This section traces a search for the pressure at which the lattice parameter b of CoNi6PtSi8 (Pm) equals 3.223 Å, within 0.004 Å, based on PET-OMat-S calculations performed in UPET 0.3.1. It should be kept in mind that the calculations were restricted to 0, 2.5, 5 and 10 GPa.

We begin at 0 GPa, where the calculation yields 3.310 Å. The current value is too high, and the physics offers a clear guide here: pressure usually shortens the lattice parameters. Following this, the search turns to 2.5 GPa, where the value is 3.286 Å.

From a linear estimate based on the last two runs, the target should lie near 9.1 GPa. A run at the nearest available setting, 10 GPa, gives 3.225 Å. With the result now inside the tolerance, the search ends. It required three runs in all.